# Which of the crystals of space group Cm has the wanted volume per atom

This section searches 13 crystals of space group Cm for one with a volume per atom of 12.58 Å³. A deviation of 0.60 Å³ is allowed. Each candidate is calculated separately with SevenNet-0 in SevenNet.

For all candidates, the mean atomic mass is already available. The following table lists it.

| candidate | mean atomic mass (u) |
|---|---|
| MgZn2Cd3O6 | 49.0 |
| Al6PN5 | 21.9 |
| Si3Ge2 | 45.9 |
| Cu2HgSiTe3S | 96.3 |
| MgCd4HgSe3S3 | 84.0 |
| AlGa2As3 | 65.2 |
| Ga6As5P | 68.7 |
| AlGaIn2As4 | 78.3 |
| MgZn3CdO5 | 41.3 |
| Mg3ScAl3In2O12 | 29.5 |
| AlGa5Sb6 | 92.2 |
| MgZn5O6 | 37.3 |
| MgZrO3 | 32.7 |

Earlier results for crystals of space group Cm show a trend. Those with a higher mean atomic mass mostly have a larger volume per atom. We use this to guide the choice. For the first run, I chose Si3Ge2. Its calculated volume per atom is 21.59 Å³. Since the value is too high, the search moves to a lower mean atomic mass. The next candidate is Mg3ScAl3In2O12, with 29.5 u. It gives 11.40 Å³. I drew a straight line through the last two results. It meets the target at a mean atomic mass of roughly 31.4 u. MgZrO3 is nearest to this, with 32.7 u, and gives 12.48 Å³. The target of 12.58 Å³ is met within the tolerance. The search over crystals took three runs.